For Ti3VN4 (Pm-3m), the pressure is changed until the maximum atomic spin moment is 0.45 μB, within 0.01 μB. All runs are done with WC in FLEUR. The crystal structures were relaxed beforehand with another method, r2SCAN. Only the values 0, 2.5, 5 and 10 GPa can be sampled in the calculations.

The first run, at 0 GPa, gives 0.56 μB. Run one used the outermost setting, and the value came out too high. The remaining settings are all on one side. The search moved to 5 GPa. This run gave 0.45 μB. This is within the tolerance of the target. The search ends here.